This search runs through 9 crystals that contain iodine one at a time, calculating the band gap with rev-vdW-DF2 in VASP, until one gives 1.875 eV within 0.070 eV.

Earlier calculations give the formation energy of each candidate:

```
candidate          formation energy (eV/atom)
I3ClF12 (Cm)                            -1.33
IN2O (R-3m)                              1.56
W4As4IBr3 (Pm)                           0.02
SiTeI2 (C2/m)                           -0.12
HgPI2N (Amm2)                            0.03
GeBi2Sb2I2 (R-3m)                       -0.23
Sb4PI (P4mm)                             0.11
SrSnI2Br2 (R3m)                         -1.55
WAsI (P-6m2)                             0.32
```

The choice of the next candidate follows a trend from earlier results for crystals that contain iodine: where the formation energy is higher, the band gap is mostly smaller. First, SiTeI2 is calculated. Result: 0.000 eV. The result falls short of the target. Next comes SrSnI2Br2, whose formation energy is lower at -1.55 eV/atom. Result: 1.971 eV. By a linear estimate, the target corresponds to a formation energy of about -1.48 eV/atom. Among the remaining crystals, I3ClF12 at -1.33 eV/atom is closest. It gives 1.153 eV. After three runs, the search stops without a result. The target was 1.875 eV. The results and the search rule place the formation energy of the wanted crystal between -1.55 eV/atom and -1.33 eV/atom, and none of the remaining candidates has a formation energy in this interval. The nearest value came from SrSnI2Br2, at 1.971 eV.